**Searching films with (10-10) faces for a given ionisation energy**

The runs below search 9 films with (10-10) faces for one whose ionisation energy is 6.05 eV, allowing 0.06 eV either way. Each run covers one candidate and uses PBE+D3(BJ) in GPAW 26.7.0. Structural relaxation was done beforehand with PBE, and the values here were calculated on those structures. Earlier calculations give the band gap for every candidate, as shown in the following table.

```
candidate       crystal structure                     film  band gap (eV)
Zn4TeS3(10-10)                  –  13 Å, Te at the surface          0.758
GeC(10-10)               wurtzite         16.9 Å, H-capped          2.479
ZnS(10-10)                      –   13 Å, S at the surface          2.172
MgTe(10-10)                     –   7 Å, Te at the surface          1.512
Mg2TeS(10-10)                   –    7 Å, S at the surface          1.487
LiZnSb(10-10)              P6_3mc                   15.5 Å          0.339
InP(10-10)               wurtzite                   10.9 Å          1.027
GaP(10-10)               wurtzite                   13.4 Å          1.430
Mg2TeSe(10-10)                  –   7 Å, Se at the surface          1.619
```

The choice of candidates is guided by earlier results for films with (10-10) faces. In these, a larger band gap has mostly come with a higher ionisation energy.

For the first candidate, LiZnSb(10-10), the calculation gives 4.24 eV. Too low, so the next choice is ZnS(10-10), whose band gap is larger (2.172 eV). The result is 6.02 eV. With this result the search is complete. It took two runs in total.